This part of the work searches over biaxial strain in the (0001) plane for PtRh (R-3m) until its Fermi velocity matches 4.393 ×10⁵ m/s to within 0.009 ×10⁵ m/s, using PBEsol calculations in Elk. Only -1.6, -0.8, 0, +0.8 and +1.6 % are open to us as settings for the runs.

First up is the run at +0.8 %, which gives 4.322 ×10⁵ m/s.

This falls short of the target, and a single run gives no direction, so we added a run at +1.6 %. The result is 4.311 ×10⁵ m/s.

That moved us away from the target, so we turned around and ran 0 %, which gives 4.340 ×10⁵ m/s.

The last step helped but did not reach the target, so we continued to -1.6 %. The result is 4.413 ×10⁵ m/s.

A straight line through the last two runs reaches the target at about -1.16 %. The nearest setting we can use is -0.8 %, which gives 4.369 ×10⁵ m/s.

No setting meets the tolerance. The neighbours -1.6 % and -0.8 % bracket the target of 4.393 ×10⁵ m/s, with -1.6 % nearer at 4.413 ×10⁵ m/s. Drawing a straight line between their results, we would expect 4.393 ×10⁵ m/s at about -1.24 %.